**Search over strain along [1-100] under uniaxial stress for a specified Fermi velocity of HfWSiC (R3m)**

This memo sets out a search for the strain along [1-100] under uniaxial stress giving HfWSiC (R3m) a Fermi velocity of 3.88 ×10⁵ m/s within 0.01 ×10⁵ m/s, using PBEsol calculations in VASP. For this study, calculations are possible at -2, -1, 0, +1 and +2 % and at no other setting.

A first calculation at 0 % yields 3.91 ×10⁵ m/s. Too high, and the direction is not yet known, so a second point was taken at -2 %, giving 4.01 ×10⁵ m/s. On a linear estimate the target lies at roughly +0.6 %, so the next run was at +1 %. It gives 3.88 ×10⁵ m/s. That is close enough to the target, and the search stops at this point.

The table below lists each run in turn, from first to last.

```
strain (%)	mean Fermi velocity (×10⁵ m/s)
0	3.91
-2	4.01
1	3.88
```